## The mean nearest-neighbour distance of GeSn (I-4m2) as a function of strain along [110] under uniaxial stress

The question for GeSn (I-4m2) is at which strain along [110] under uniaxial stress its mean nearest-neighbour distance reaches 2.839 Å, within 0.002 Å. We answer it with PET-MAD-S 1.6 calculations in UPET. We cannot choose the setting freely, because runs are possible only at -1, 0, +1 and +2 %.

At +2 %, the starting point, the result is 2.871 Å. As stretching a crystal usually moves its atoms apart, and the present value is too high, the search moves towards +1 %. With this setting we obtain 2.861 Å. Drawing a straight line through the last two results, we expect the target near −1.2 %. We run the closest available setting, −1 %, and obtain 2.840 Å. This is within the tolerance of the target, so the search ends here.